The question here is which of 13 crystals that contain cadmium has a band gap of 1.557 eV, within 0.080 eV. The band gap is calculated for one candidate at a time with PBE+D3 in VASP 6.6.1. A prior relaxation with PBE provided the crystal structures on which these calculations are based. Each candidate's mean atomic mass is already known and serves as a guide. The values are listed below.

| candidate | structure | mean atomic mass (u) |
|---|---|---|
| MgCdSe2O8 | C2/m | 35.2 |
| Cd2SnO4 | Pbam | 58.2 |
| CdSeO4 | Cmcm | 42.6 |
| CdO | zinc blende | 64.2 |
| Mg2ZnCdO4 | Amm2 | 36.3 |
| Cd2SeS | R-3m | 84.0 |
| Cd6HgTe7 | R3m | 126.3 |
| Zn2CdS3 | I-4m2 | 56.6 |
| Zn2CdO3 | Cmc2_1 | 48.5 |
| CdSbS2Cl | Pnma | 66.7 |
| Mg2CdO3 | P-3m1 | 34.8 |
| MgCdSe2 | P3m1 | 73.7 |
| Zn3Cd2Se2S3 | Cm | 67.5 |

Since, among crystals that contain cadmium, the band gap has mostly been smaller where the mean atomic mass is higher, the workflow takes this into account when choosing the next candidate.

1. The first calculation, for Mg2CdO3, yields 1.929 eV.
2. This is too high, so the next candidate should have a higher mean atomic mass. The choice is Zn2CdO3, whose mean atomic mass is 48.5 u, and it gives 0.272 eV.
3. A straight line through the last two results puts the target at a mean atomic mass of about 37.9 u. Of the remaining candidates, Mg2ZnCdO4 comes closest with 36.3 u, and it gives 1.502 eV.

The result matches the target of 1.557 eV within the tolerance, so the search stops with this crystal.